Here we search for the biaxial strain in the (0001) plane that brings the volume per atom of Sn3PO4F3 (R3) to 18.90 Å³, to within 0.04 Å³. Each trial is a calculation with PET-OMat-S in UPET 0.3.1. Only -1, -0.5, 0, +0.5 and +1 % are available as settings for the runs, and any answer must be chosen from among them.

At -0.5 %, the starting point of the search, the result is 18.66 Å³.

Since the result so far is too low and since stretching a crystal usually gives it more volume, the sensible next step is +0.5 %. Running it gives 18.99 Å³.

A straight line through the last two runs reaches the target at about +0.23 %. The nearest setting available is 0 %, and it gives 18.79 Å³.

Since 0 % and +0.5 % are neighbours and the target 18.90 Å³ lies between their results, there is nothing left to try, and neither result is close enough. The best we can offer is +0.5 %, with 18.99 Å³. A straight line through the two results reaches the target at roughly +0.27 %.

It helps to see the runs side by side, so the table that follows collects them in the order we ran them.

```
strain (%)  volume per atom (Å³)
-0.5                       18.66
0.5                        18.99
0                          18.79
```